### Finding the share of N replaced by O at which GaInN2 (P3m1) reaches a wanted lattice parameter a

The task is to find the share of N replaced by O that brings the lattice parameter a of GaInN2 (P3m1) to 3.3539 Å within 0.0007 Å. I use PET-OMAD-S in UPET for each run. Runs are only possible at 0, 5.56, 12.5 and 25 %.

A first run at 0 % yields 3.3556 Å.

Starting from the extreme setting gave a value that is too high, so I move inward to 12.5 %. The result is 3.3476 Å.

I choose 5.56 %, which lies between 0 % and 12.5 %, because the target lies between their results. This gives 3.3523 Å.

Since 0 % and 5.56 % are adjacent settings whose results straddle the target of 3.3539 Å, and both fall outside the tolerance, no setting succeeds. I report 5.56 % as the closest, with 3.3523 Å, and an interpolated estimate of about 2.9 %.